The biaxial strain in the (0001) plane is varied until the calculated in-plane stress of SrGaSiH (P3m1) comes within 0.30 GPa of −3.04 GPa. All runs use PET-MAD-S 1.6 in UPET 0.3.1. The admissible settings for a run are limited to -2, -1, +1 and +2 %.

The initial run is made at −1 % and gives −1.53 GPa.

At this stage the result was too high. It is known that more stretching needs more tensile stress. Accordingly, the search moved to −2 %, where the calculated value was −3.21 GPa.

As this is within the tolerance of the target value, no further runs were made. The search required two runs.

An interpolation between the runs gives about −1.90 % for exactly −3.04 GPa.